Finding the strain along [0001] under uniaxial stress that gives ZrTi4Nb3N8 (R3m) the wanted volume per atom

This memo describes a search for the strain along [0001] under uniaxial stress at which ZrTi4Nb3N8 (R3m) has a volume per atom of 10.07 Å³, within 0.01 Å³. Each run is a calculation with PET-OMAD-S in UPET 0.3.1. The available settings are limited to 0, +1, +2 and +3 %, and no runs are possible between or beyond them.

The first run, at +1 %, gives 10.09 Å³. So far the result is too high. It is known that stretching a crystal usually gives it more volume, and this points to 0 % as the next setting. That run gives 10.06 Å³. With this result inside the tolerance, the search for 10.07 Å³ is complete after two runs. If one interpolates between the runs, the 10.07 Å³ mark would be hit at roughly +0.33 %.